This brief searches 11 crystals that contain tin for a band gap of 1.8 eV within 0.1 eV. Candidates are calculated one by one with HSE06 in VASP 6.6.1. Before the calculations, the structures were relaxed using PBEsol. The mean atomic mass of each candidate is already known and is listed below.

\begin{tabular}{lrr}
\hline
candidate & structure & mean atomic mass (u) \\
\hline
Na2FeSnS4 & I-42m & 44 \\
Sr6GeSnO2 & Imm2 & 75 \\
Sn2SbCl & P-6m2 & 99 \\
SiGe2SnO8 & Pmmm & 35 \\
Si2GeSn & P-4m2 & 62 \\
ZnAg2SnS4 & I-42m & 66 \\
CsRbSnI6 & P4/nmm & 122 \\
Pt3SnTe8 & C2/m & 144 \\
Li4SnO4 & Cmcm & 23 \\
NaSnN & P6\_3mc & 52 \\
CsLiSnN2 & P-4m2 & 57 \\
\hline
\end{tabular}

Earlier results for crystals that contain tin show that those with a higher mean atomic mass mostly have a smaller band gap, which guides the choice.

A first calculation, for Na2FeSnS4, gives 2.1 eV.

Too high, so the search moves to a higher mean atomic mass and takes CsLiSnN2, with 57 u. The result is 1.5 eV.

A linear estimate from the last two results places the target near a mean atomic mass of 50 u. The closest remaining candidate is NaSnN, at 52 u, which gives 1.8 eV.

NaSnN meets the target with 1.8 eV, after three runs.